## Screening crystals of space group Cmm2 for a target band gap

Among 10 crystals of space group Cmm2, we look for one whose band gap equals 2.5 eV, within 0.1 eV, calculating one candidate after another with optB88-vdW in CP2K.

The table below collects the volume per atom of the candidates from earlier calculations.

| candidate | volume per atom (Å³) |
|---|---|
| Ta2MoO8 | 13.92 |
| SiGe2Sn3C2 | 20.98 |
| B2AsN | 14.23 |
| Ta2NbW3 | 17.04 |
| AlBN2 | 11.96 |
| Ta2ReW3 | 16.50 |
| Ta2W3Mo | 16.68 |
| Si5Ge3 | 21.64 |
| ScBN2 | 13.33 |
| B2PN | 13.03 |

For crystals of space group Cmm2, earlier results indicate that the volume per atom and the band gap mostly move in opposite directions. The search therefore picks candidates by their volume per atom.

We start with Ta2MoO8, which gives 1.0 eV.

Too low, so we turn to AlBN2, whose volume per atom of 11.96 Å³ is smaller. It gives 2.5 eV.

This crystal matches the target of 2.5 eV, so no further candidate is needed.